## Screening of crystals that contain tin for mean nearest-neighbour distance

The aim is to find, among 11 crystals that contain tin, one with a mean nearest-neighbour distance of 2.77 Å to within 0.03 Å. Candidates are calculated one after another using MACE-MPA-0 in MACE.

Listed below is the mean atomic mass of each candidate, known before the search.

```
candidate	mean atomic mass (u)
HfRu2Sn (Heusler)	125
NiAu2Sn (F-43m)	143
Mn6GeSnC2 (P4/mmm)	54
ZnCdSn2Sb4 (I-4)	113
NbSn2BiO6 (P4/mmm)	64
HfZn4SnO8 (P2/m)	49
LiSn2SbO6 (R3)	46
Ni3Ag3Sn2 (P4mm)	92
NiPdSn2 (Pmn2_1)	101
Zn2GeSnO6 (R3)	42
HfGe2SnO8 (I-4m2)	48
```

Previous results show a trend within crystals that contain tin: a higher mean atomic mass mostly goes with a larger mean nearest-neighbour distance. The search uses this to choose.

1. Calculation begins with Mn6GeSnC2, which gives 2.11 Å.
2. Because the last result is too low, HfRu2Sn is chosen next for its higher mean atomic mass, 125 u. It yields 2.77 Å.

In total two runs were needed to find the crystal that was looked for.